### Finding the biaxial strain in the (001) plane that gives MgCd2HgSe4 (I-42m) the wanted mean nearest-neighbour distance

At which biaxial strain in the (001) plane does the mean nearest-neighbour distance of MgCd2HgSe4 (I-42m) reach 2.619 Å, within 0.001 Å? To answer this, we ran HSE06 calculations in the unnamed code. We only have calculations at -2.4, -1.2, 0, +1.2 and +2.4 %, so those are the settings to choose from.

At -1.2 %, the first result is 2.605 Å.

So far the result is too low. We know that stretching a crystal usually moves its atoms apart, so the search moves to 0 %. That run gives 2.612 Å.

A linear estimate from the last two runs points to about +1.2 %. We use +1.2 %, the closest setting available, and get 2.619 Å.

That counts as a match for the target, and the search ends here after three runs.